# How to set the biaxial strain in the (11-20) plane so that SiGe (P3m1) reaches a chosen in-plane stress

The question is at which biaxial strain in the (11-20) plane the in-plane stress of SiGe (P3m1) reaches 2.8 GPa, within 0.5 GPa. I answered it with PBEsol calculations in GPAW. Only the following settings are available for the runs: -3, -1.5, +1.5 and +3 %.

Starting at -3 %, the run gives -5.3 GPa.

The value so far is too low. Since more stretching needs more tensile stress, the next setting to try is +1.5 %, and that gives 2.6 GPa. The result is within the tolerance around the target, which ends the search after two runs.